We search 15 crystals that contain tin for a formation energy of −0.5906 eV/atom, within 0.0500 eV/atom, using rVV10 calculations in the unnamed code, one candidate after another. The mean atomic mass of each candidate is already known and is listed below:

```
candidate	mean atomic mass (u)
Sc2SnTe4 (R-3m)	102.72
SnPbTeC (R3m)	116.38
Ba3Ti2SnO9 (Cmm2)	51.36
SnPbSeS (Pmn2_1)	109.24
GeSnSb4Se8 (C2/m)	93.58
DySnPBr (R3m)	98.02
CdSn5O6 (Cmm2)	66.83
ZnHgSn2S4 (P4/nmm)	78.95
MoSn3Se8 (P-3m1)	90.32
ScGeSnSbS5 (P3m1)	57.60
Sn5Pb3O8 (P4mm)	83.95
Ge2SnPbSe3S (Cm)	92.52
WSnTe2Se2 (P3m1)	119.28
Sn3SeS5 (R3)	66.16
CuSnO2 (Cm)	53.56
```

To pick the next candidate, we use a trend seen in earlier results for crystals that contain tin: a higher mean atomic mass mostly comes with a higher formation energy.

1. First, WSnTe2Se2 is calculated, giving −0.0556 eV/atom.
2. That is too high, so the next candidate should have a lower mean atomic mass: Sc2SnTe4, with 102.72 u. It gives −0.8790 eV/atom.
3. From a linear estimate based on the last two results, the target lies near a mean atomic mass of 108.52 u. We take SnPbSeS (109.24 u) and get −0.5703 eV/atom.

Here the search ends, since this is the crystal we wanted.